# Target c-axis lattice thermal conductivity at 300 K for AlN (wurtzite): search over biaxial strain in the (0001) plane

The biaxial strain in the (0001) plane is sought at which AlN (wurtzite) has a c-axis lattice thermal conductivity at 300 K of 241.70 W/(m K), to within 5.00 W/(m K). The c-axis lattice thermal conductivity at 300 K is calculated with PBEsol using GPAW. Calculations are available only at the following settings: -2, -1, 0, +1 and +2 %.

At 0 %, the first run yields 292.02 W/(m K).
This is above the target, and a single run does not show which way to go, so a second run is made at +2 %. It gives 243.68 W/(m K).
This lies within the tolerance of the target value, and the search ends here.